This section determines the biaxial strain in the (001) plane required for TaVF (Cm) to reach a density of 10.49 g/cm³ within 0.02 g/cm³. All runs were performed in GPAW 26.7.0 at the LDA level. Only the settings 0, +1, +2 and +3 % can be used for the runs.

The first setting tested was 0 %, giving 10.76 g/cm³. As the result is too high and stretching a crystal usually lowers its density, the search was moved accordingly. With +1 %, 10.62 g/cm³ was obtained. Joining the last two results by a straight line puts the target at roughly +1.9 %. At +2 %, the nearest available setting, the result was 10.49 g/cm³. The target of 10.49 g/cm³ is thereby met within the tolerance, and the search was stopped.